# Shear modulus as a selection criterion within crystals that contain titanium

Among 11 crystals that contain titanium, which has a shear modulus of 95 GPa, within 4 GPa? To find out, we calculated the shear modulus of one candidate at a time with PET-OMat-S in UPET 0.3.1.

From earlier calculations, the formation energy of each candidate is known. We list these values here.

```json
[
  {"candidate": "Ti3WSi4", "structure": "Pmm2", "formation energy (eV/atom)": -0.3943},
  {"candidate": "Ti2TaAlC2", "structure": "P6_3/mmc", "formation energy (eV/atom)": -0.7812},
  {"candidate": "ZrTiNb2N4", "structure": "R3m", "formation energy (eV/atom)": -1.3477},
  {"candidate": "TiCuAg2", "structure": "P3m1", "formation energy (eV/atom)": 0.0694},
  {"candidate": "TiAlNi2", "structure": "Heusler", "formation energy (eV/atom)": -0.6273},
  {"candidate": "ZrHfTi2N4", "structure": "P2/m", "formation energy (eV/atom)": -1.7656},
  {"candidate": "TiNi2Cu", "structure": "R3m", "formation energy (eV/atom)": 0.0250},
  {"candidate": "TiAlInP3", "structure": "P3m1", "formation energy (eV/atom)": -0.3857},
  {"candidate": "TiAlNiRu", "structure": "P4mm", "formation energy (eV/atom)": -0.6608},
  {"candidate": "TiTaAlRu", "structure": "Pmmm", "formation energy (eV/atom)": -0.3712},
  {"candidate": "Ti2TaCrC2", "structure": "P6_3/mmc", "formation energy (eV/atom)": -0.4766}
]
```

In earlier results for crystals that contain titanium, the formation energy and the shear modulus mostly move in opposite directions, so that a higher formation energy goes with a lower shear modulus. We use this to pick candidates.

For the first candidate, Ti2TaAlC2, the calculation yields a shear modulus of 122 GPa. This is above the target, so we turned to Ti3WSi4, whose formation energy of −0.3943 eV/atom is higher. Its result is 61 GPa. A linear estimate from the last two results places the target near a formation energy of −0.6099 eV/atom. The closest remaining candidate is TiAlNi2, at −0.6273 eV/atom, which gives 61 GPa. This is below the target, so we turned to TiAlNiRu, whose formation energy of −0.6608 eV/atom is lower. Its result is 88 GPa. The search did not yield a suitable crystal for the target of 95 GPa. Based on the values obtained and the rule used to choose candidates, such a crystal should have a formation energy between −0.7812 eV/atom and −0.6608 eV/atom. There is no untried candidate in this range. The nearest value was that of TiAlNiRu, 88 GPa.